For KZnF3 (cubic perovskite), we look for the biaxial strain in the plane normal to [111] that brings the shortest interatomic distance to 2.084 Å, allowing a deviation of 0.001 Å, and we do so by running PBE calculations in the unnamed plane-wave code. We should keep in mind that runs are possible only at 0, +0.5, +1, +1.5 and +2.5 %.

Starting at +1 %, we obtain 2.072 Å. To correct a value that is too low, we use the fact that stretching a crystal usually moves its atoms apart. It points to +1.5 % as the next setting, for which we find 2.076 Å. A straight line through the last two runs reaches the target at about +2.50 %. The nearest available setting is +2.5 %, which gives 2.085 Å. Since this is within the tolerance of the target, the search ends at this point.

The table below collects all of the runs just described, listed in the order in which they were carried out.

```
strain (%),shortest distance (Å)
1,2.072
1.5,2.076
2.5,2.085
```